**Matching a target minimum optical phonon frequency within crystals of space group P-4m2**

We screened 15 crystals of space group P-4m2 for a minimum optical phonon frequency of 254.6 cm⁻¹, within 9.0 cm⁻¹, by calculating one candidate at a time with PBEsol in Quantum ESPRESSO 7.5. The following table lists the candidates together with their bulk modulus, taken from earlier calculations.

| candidate | bulk modulus (GPa) |
|---|---|
| TiAlN2 | 200 |
| GeSiC2 | 204 |
| AlInSbP | 60 |
| Ga3BP2N2 | 146 |
| Ti2Pt2SiGe | 175 |
| ZnCd2HgS4 | 65 |
| MgCuO2 | 124 |
| MgHgS2 | 58 |
| Zn2SeS | 72 |
| ZnHgS2 | 70 |
| ZnCd2HgTe4 | 44 |
| HfSnC2 | 144 |
| Hg2SeS | 56 |
| AlGa3Sb2As2 | 58 |
| SiGeSn2 | 56 |

Candidates were chosen according to earlier findings for crystals of space group P-4m2, in which a higher bulk modulus mostly accompanied a higher minimum optical phonon frequency.

The calculation for Zn2SeS, the first candidate, yielded 78.1 cm⁻¹. To raise the result, we selected TiAlN2, whose bulk modulus of 200 GPa was higher, and obtained 250.3 cm⁻¹. This crystal was therefore identified as the one sought, and the search ended after two runs.